The question is at which share of O replaced by N the gap between filled and empty levels of Sc2O3 (P-3m1) reaches 0.95 eV, within 0.10 eV. I answered it with r2SCAN calculations in VASP. The crystal structures were relaxed beforehand with PBEsol, not with the method used for these values. The choice is limited to 0, 5.56, 11.11 and 16.67 %, so any answer has to be one of those.

Starting at 11.11 %, the run gives 0.51 eV.

Too low, but a single run doesn't show the trend. A second run at 5.56 % gives 0.88 eV.

The result is within the tolerance around the target, which ends the search after two runs.